The task is to find which of 15 crystals that contain gallium has an effective hole mass of 0.42 mₑ, within 0.01 mₑ. We calculate the effective hole mass one candidate at a time with r2SCAN+rVV10 in VASP. Before these runs, PBE+D3(BJ) relaxes each crystal structure. The following table gives the band gap of the candidates, taken from earlier calculations.

| candidate | structure | band gap (eV) |
|---|---|---|
| GaB5Sb3N3 | C2 | 0.56 |
| GaS | P-6m2 | 1.80 |
| GaIn5Te2Se4 | Cm | 0.46 |
| GaIn3Te2Se2 | P3m1 | 0.57 |
| GaBPN | P-6m2 | 1.05 |
| GaInSe2 | P6_3mc | 0.80 |
| Al2Ga2Te2SeS | P3m1 | 1.00 |
| GaBP2 | R3m | 0.54 |
| Ga6In2TeSe7 | P3m1 | 0.77 |
| Al3GaTe2SeS | P3m1 | 0.96 |
| Ga2SeS | P3m1 | 1.55 |
| GaInSeS | P-3m1 | 1.02 |
| AlGaCl6 | C2 | 4.23 |
| Ga2TeSe | P-6m2 | 0.51 |
| GaIn3Se4 | P3m1 | 0.70 |

The choice draws on earlier results for crystals that contain gallium: where the band gap is larger, the effective hole mass is mostly larger as well.

The first calculation, for Ga6In2TeSe7, returns an effective hole mass of 0.22 mₑ. Below target. Next comes GaBPN, with a larger band gap (1.05 eV), and the result is 0.26 mₑ. The straight line through the two latest results hits the target near a band gap of 2.17 eV. GaS, at 1.80 eV, is the nearest remaining choice and returns 0.42 mₑ. This crystal fits the target of 0.42 mₑ, and the search stops here.